At which share of Te replaced by S does the lattice parameter a of In2TeC (R3m) reach 6.74 Å? We allow a tolerance of 0.01 Å and find the answer with PBE calculations in VASP. To answer this, we work with a short list of settings: 0, 33.3, 66.7 and 100 %. No other settings can be used for the runs.

As a starting point we choose 33.3 %, and the calculation gives 6.84 Å.

The value is above the target. With only one result, we do not yet know which direction lowers it, so we try 0 % next and get 6.95 Å.

A linear estimate from the last two runs puts the target at about 64 %. The nearest setting we can use is 66.7 %, which gives 6.74 Å.

This is within the tolerance, so we stop. In total the search needed three runs.

For reference, here are all the runs from this example, listed in the order they were made.

| share replaced (%) | a (Å) |
|---|---|
| 33.3 | 6.84 |
| 0 | 6.95 |
| 66.7 | 6.74 |